Calculations with VASP 6.6.1 at the PBEsol level are employed to determine the biaxial strain in the (001) plane at which the density of TiIrSi2 (P2_1/m) equals 8.771 g/cm³ within 0.020 g/cm³. Calculations are available only at -1, 0, +1 and +2 %, so the answer has to be drawn from these settings.

At 0 %, the initial calculation yields 8.815 g/cm³.

The result so far was too high, and since stretching a crystal usually lowers its density, the next run used +1 %, which gave 8.737 g/cm³. Although the neighbouring settings 0 % and +1 % bracket the target of 8.771 g/cm³, neither result lies within the tolerance, so no setting meets the requirement. Of the two, +1 % comes closest with 8.737 g/cm³, and linear interpolation places the target at about +0.6 %.